Finding the biaxial strain in the (0001) plane that gives BP (P6_3/mmc) the in-plane stress we want

This example shows how to search for the biaxial strain in the (0001) plane that brings the in-plane stress of BP (P6_3/mmc) to −8.4 GPa, within 0.8 GPa. Each run is a GFN1-xTB calculation in tblite. Only the following settings are available for the runs: -1.5, -0.75, +0.75 and +1.5 %.

Our first calculation is at +1.5 %. The result is 7.3 GPa. With the value currently too high, we can use the fact that more stretching needs more tensile stress. This points us to −0.75 %, which gives −4.2 GPa. If we draw a straight line through the last two results, it meets the target at roughly −1.57 %. We therefore run at −1.5 %, the closest available setting, and get −8.8 GPa. That falls within the tolerance, and the search is complete.